The question was at which biaxial strain in the (0001) plane the in-plane stress of Ge2As2Te5 (P-3m1) reached 0.688 GPa, within 0.200 GPa. We answered it with LDA calculations in CP2K. The answer had to come from runs at -1.6, -0.8, +0.8 and +1.6 %. Those were the only settings allowed.

At -1.6 %, the first run gave -1.690 GPa. The current value was too low. The next step followed from the fact that more stretching needs more tensile stress. We chose +0.8 %. It gave 0.773 GPa.

The target was 0.688 GPa, and this result fell within the tolerance. The search ended. By interpolation, exactly 0.688 GPa corresponded to about +0.717 %.